### Target minimum direct gap: a search across crystals that contain magnesium

I looked for a crystal among 9 crystals that contain magnesium with a minimum direct gap of 2.6 eV, within 0.1 eV, calculating the minimum direct gap for one candidate at a time with TPSS in VASP. All calculations used structures that had previously been relaxed with PBE. The mean atomic mass of each candidate is already known and is listed in the following table.

```
candidate	structure	mean atomic mass (u)
MgSiN2	I-42d	20.10
Mg2GeSn2O8	C2/m	37.43
MgZnAl4O8	F-43m	23.26
MgSnO3	R-3	38.20
MgZn2SnO4	P-42m	42.22
MgZnSeS	Pmm2	50.18
Mg4ZrN4	P-43m	27.16
Mg5TeSe3S	Imm2	51.81
Mg2SiSn2O8	C2/m	34.01
```

To choose among the candidates, I relied on earlier results for crystals that contain magnesium: in these, the minimum direct gap is mostly smaller where the mean atomic mass is higher.

The first candidate is Mg2GeSn2O8, whose minimum direct gap comes out as 2.4 eV. Because this is too low, I picked Mg2SiSn2O8 next, with a lower mean atomic mass (34.01 u). The calculation yields 2.6 eV. This crystal is therefore the one I was looking for.